The aim is to find which of 9 crystals that contain lead has an elastic constant C44 of 78.3 GPa, to within 2.0 GPa. The elastic constant C44 is calculated for one candidate at a time with PBE+U in the unnamed plane-wave code. The volume per atom of each candidate, known from earlier calculations, is listed below.

| candidate | volume per atom (Å³) |
|---|---|
| La2ZrPbO6 (R-3) | 16.79 |
| HfPbO3 (cubic perovskite) | 14.46 |
| La2HfPbO6 (R-3) | 16.67 |
| SnPbO3 (cubic perovskite) | 14.02 |
| La2SnPbO6 (R-3) | 16.57 |
| La2TiPbO6 (R-3) | 15.46 |
| PbZrO3 (cubic perovskite) | 14.67 |
| Ba2TiPbO6 (P4/mmm) | 14.61 |
| PbTiO3 (cubic perovskite) | 12.55 |

The choice is guided by earlier results for crystals that contain lead: in these, the elastic constant C44 is mostly lower where the volume per atom is larger. First, PbTiO3 is calculated: 98.5 GPa. Too high, so SnPbO3 is chosen next for its larger volume per atom of 14.02 Å³. Its result is 76.5 GPa. This is the crystal that matches 78.3 GPa, so the search finishes here.